## InBSb2 (P-4m2): finding the biaxial strain in the (001) plane that gives the wanted density

Here we look for a biaxial strain in the (001) plane that brings the density of InBSb2 (P-4m2) to 5.568 g/cm³. The tolerance is 0.010 g/cm³. The runs use PBE in CP2K. Pick from -2, -1, 0, +1 and +2 %. Those are the only settings we can run.

The first run, at 0 %, gives 5.701 g/cm³. With the value too high, we look to what we know: stretching a crystal usually lowers its density. This points to +1 %, which gives 5.634 g/cm³.

From the last two runs, a linear estimate puts the target at about +2.0 %. We take +2 %, the closest available. It gives 5.568 g/cm³. The search ends here, after three runs, since this result meets the target within the tolerance.